Identifying a crystal with a specified minimum direct gap among crystals that contain zinc

Among 10 crystals that contain zinc, we searched for one with a minimum direct gap of 1.263 eV to within 0.040 eV. Each candidate was calculated in turn with LDA (VWN) as implemented in FLEUR MaX-R8.1. Before these calculations, the structures were relaxed with LDA, which is a different method. The candidates and their known mean atomic mass are listed below.

| candidate | mean atomic mass (u) |
|---|---|
| ZnCdTeSe (Pmm2) | 96.09 |
| MgZn2Se3 (P3m1) | 65.33 |
| MgZn2O3 (Imm2) | 33.84 |
| ZnSe (zinc blende) | 72.18 |
| MgZn2Se3 (Imm2) | 65.33 |
| ZnCd3S4 (P3m1) | 66.36 |
| Mg3ZnSe4 (P3m1) | 56.77 |
| MgZn2O3 (P3m1) | 33.84 |
| MgZnO2 (P4/mmm) | 30.42 |
| Mg3ZnO4 (P3m1) | 25.29 |

For crystals that contain zinc, earlier results indicate that the minimum direct gap is mostly smaller where the mean atomic mass is higher. The choice of candidates follows this trend.

For the first candidate, ZnCdTeSe, the minimum direct gap came out as 0.454 eV.

With the result below the target, we turned to ZnSe, whose mean atomic mass of 72.18 u is lower. It yielded 1.259 eV.

It is therefore the crystal that was looked for. The search required two runs.